Using BLYP in SIESTA 5.4.2, we searched for the pressure giving a volume per atom of 18.915 Å³ for Na2SeO (P-6m2), to within 0.200 Å³. The available runs covered 0, 2.5, 5 and 10 GPa and no other settings.

The first run, at 0 GPa, gave 20.576 Å³.
The value was too high. Since pressure lowers the volume per atom, the next run used 2.5 GPa, which gave 18.910 Å³.
This was within the tolerance, and the search ended after two runs.
Interpolating between runs, exactly 18.915 Å³ would have been reached at about 2.49 GPa.